## Selecting from films that contain indium by target surface energy

Target: a surface energy of 0.22 J/m², within 0.03 J/m², among 10 films that contain indium. Each candidate is calculated in turn using PBEsol in VASP 6.6.1. The table sets out the mean nearest-neighbour distance of every candidate, as known from earlier calculations.

```
candidate	crystal structure	film	mean nearest-neighbour distance (Å)
LiInTe2(11-20)	P3m1	4.5 Å	2.681
Ga2In3SbAs4(100)	Imm2	8.5 Å	2.542
GaIn4As5(11-20)	R3m	8.5 Å	2.567
Al2Ga2InP5(11-20)	R3m	5.9 Å	2.357
In5AsP2N2(100)	I-4m2	5.9 Å	2.309
InNi3Bi(11-20)	P-6m2	6.4 Å	2.515
InBi(110)	zinc blende	11.9 Å	2.897
RbInBr4(010)	P2_1/c	7.2 Å	2.667
MgIn2Sb(010)	Cm	6.2 Å	2.913
In3SbAsP(010)	Cm	4.4 Å	2.566
```

Among films that contain indium, a larger mean nearest-neighbour distance has mostly gone with a lower surface energy in earlier results. The choice follows this.

First comes In3SbAsP(010). Its surface energy is 0.44 J/m².

The last result is too high, so a crystal with a larger mean nearest-neighbour distance comes next: LiInTe2(11-20), at 2.681 Å. It gives 0.23 J/m².

The search ends with this crystal, which meets the target after two runs.